### Setting the density of HfO2 (Pbca) through the biaxial strain in the (001) plane

The task was to find, by calculation with PBEsol in VASP, the biaxial strain in the (001) plane at which HfO2 (Pbca) has a density of 10.09 g/cm³ within 0.02 g/cm³. I should say that runs are possible at -1.6, -0.8, 0, +0.8 and +1.6 % and at nothing in between.

Starting at 0 %, the result was 10.31 g/cm³. The value so far is too high. Since stretching a crystal usually lowers its density, the next setting belongs on the side that corrects this, so I tried +1.6 %, which gives 10.10 g/cm³. This result is close enough to 10.09 g/cm³, so no further runs are needed. The search took two runs in total.